A target band gap of 5.41 eV for SiO2 (P6_3/mmc), within 0.07 eV, is approached by varying the share of Si replaced by Sn, with each run computed using HSE12s in VASP. The crystal structures had been relaxed beforehand with HSE06. No settings other than 0, 25, 50, 75 and 100 % were available for the calculations.

The search is started at 0 %, where 7.49 eV is obtained. The value from the first run at an extreme setting was found to be too high, which left settings on one side only. 50 % was taken next and gave 5.39 eV. With this value, the target of 5.41 eV is reached within the tolerance after two runs, and the search was stopped. The setting corresponding to exactly 5.41 eV is estimated by interpolation at roughly 49.5 %.